We want the biaxial strain in the (0001) plane at which In2SbP (R3m) has a strain normal to the plane of 0.7 %, to within 0.1 %. The runs use PET-OMat-S in UPET 0.3.1. The available settings are -2, -1, +1 and +2 %. There are no runs at any other setting.

At +2 %, the result is −0.8 %. Current value: too low. The physics says that a crystal that is stretched in a plane usually gets thinner across it, so the next setting is +1 %, and it yields −0.4 %. A linear estimate from the last two runs gives about −1.8 %. The closest available setting is −2 %, and it gives 1.4 %. On a straight line through the last two results, the target sits at about −0.8 %. At −1 %, the nearest setting, we get 0.7 %. 0.7 % at −1 %: on target. In total, four runs.